We seek, among 13 crystals of four elements, a crystal whose volume per atom equals 16.44 Å³ to within 0.80 Å³, calculating the volume per atom of each candidate in turn with the unnamed plane-wave code using r2SCAN. For all candidates the mean atomic mass is available in advance, as the following table shows.

```
candidate    structure  mean atomic mass (u)
AlIn2SbP2         Imm2                  73.4
TaNbVC3           C2/m                  60.1
Cd4Te2SeS       P4/mmm                 102.0
NiPtRu2Si8         R3m                  56.7
Nb2Ag2N3F3          C2                  50.1
Li4Cd2CS2       P4/mmm                  36.5
NbPb2BiO6         Amm2                  81.2
RbTi2PC           P4mm                  44.8
YNi2B2C         I4/mmm                  40.0
Zn2Cd2Te3Se         C2                 102.2
Cs2InSbBr6       Fm-3m                  98.2
Zn2InAgSe4          Cm                  83.7
Nb5VCoRh          Pmm2                  84.7
```

Since earlier results for crystals of four elements show that those with a higher mean atomic mass mostly have a larger volume per atom, the mean atomic mass of each candidate offered a guide to where its volume per atom would lie.

The first calculation, for Li4Cd2CS2, returns 15.56 Å³.

Because the last value is too low, YNi2B2C is chosen next for its higher mean atomic mass of 40.0 u, yielding 10.74 Å³.

The value for YNi2B2C departs from the target rather than approaching it, a reminder that the mean atomic mass is not the only factor involved. Since the target is undershot, the next candidate is NiPtRu2Si8, whose mean atomic mass is higher at 56.7 u, and it returns 14.66 Å³.

Joining the last two results by a straight line suggests a mean atomic mass near 64.3 u. The nearest remaining candidate is TaNbVC3, with 60.1 u, for which the result is 10.48 Å³.

Contrary to the guiding rule, the result for TaNbVC3 lies further from the target, so factors other than the mean atomic mass also play a part. Because the last value is too low, NbPb2BiO6 is chosen next for its higher mean atomic mass of 81.2 u, yielding 16.99 Å³.

This value matches the target of 16.44 Å³ within the tolerance, so this crystal is the one sought.